## Screening crystals that contain silicon for a target band gap

Here the question is which of 12 crystals that contain silicon reaches a band gap of 7.1 eV, give or take 0.2 eV. The band gap is computed for one candidate at a time, with MVS in VASP 6.6.1. The structures were not relaxed with the method used for these calculations. They come from an earlier relaxation with HSE06. The mean atomic mass of each candidate is already known and is listed below.

| candidate | mean atomic mass (u) |
|---|---|
| MgSiSbAs (I2_12_12_1) | 62 |
| SiO2 (P3_221) | 20 |
| SiGe (P6_3mc) | 50 |
| SiC (P3m1) | 20 |
| MgSiAs2 (I-42d) | 51 |
| SiC (P6_3mc) | 20 |
| SiSn (P6_3mc) | 73 |
| SiO2 (rutile) | 20 |
| MgSiP2 (I-42d) | 29 |
| Ag2HgSiTe3O (Cm) | 105 |
| Ag2HgSiTe3Se (Cm) | 113 |
| MgSiSbAs (P-4) | 62 |

The choice is guided by earlier results for crystals that contain silicon, in which a higher mean atomic mass mostly goes with a smaller band gap.

Starting with SiGe, we obtain 1.0 eV. Since the result is below the target, the next candidate should have a lower mean atomic mass. We choose SiO2 (P3_221) (20 u), which gives 7.0 eV. This matches the target of 7.1 eV within the tolerance, so this crystal is the one we were looking for, found after two runs.